The question was at which strain along [100] under uniaxial stress TiTa (Cmmm) would have a volume per atom of 17.53 Å³, to within 0.01 Å³. Calculations with MACE-MPA-0 in MACE 0.3.16 were used to answer it. Calculations could be done only for the settings -1.5, 0, +1.5 and +3 %, and no values between or beyond these were available.

At +1.5 %, the first calculation gave 17.60 Å³.

At this point the value was too high. From physics, stretching a crystal usually gives it more volume. Following this, -1.5 % was run next and gave 17.48 Å³.

A straight line through the last two runs reached the target at about -0.2 %. The nearest available setting was 0 %, which gave 17.53 Å³.

The result was within the tolerance, and the search ended here after three runs.